We want the strain along [001] under uniaxial stress that brings the transverse strain of Mg2CdPI2Cl (P4/mmm) to 0.213 %. A deviation of up to 0.040 % is accepted. The runs use PBE, in VASP 6.6.1. Only a fixed set of settings is allowed: -2, -1, +1 and +2 %.

We start at +2 %. The result is -0.367 %.

The result so far is too low. Physics gives a guide here: a crystal that is stretched in one direction usually shrinks across it. Following it, we choose +1 % and obtain -0.189 %.

On a straight line through the last two results, the target lies at about -1.3 %. At -1 %, the nearest available setting, we get 0.199 %.

That is close enough to 0.213 %. The search stops after three runs.

The runs above are summarised in the table that follows, in the order in which they were made.

| strain (%) | transverse strain (%) |
|---|---|
| 2 | -0.367 |
| 1 | -0.189 |
| -1 | 0.199 |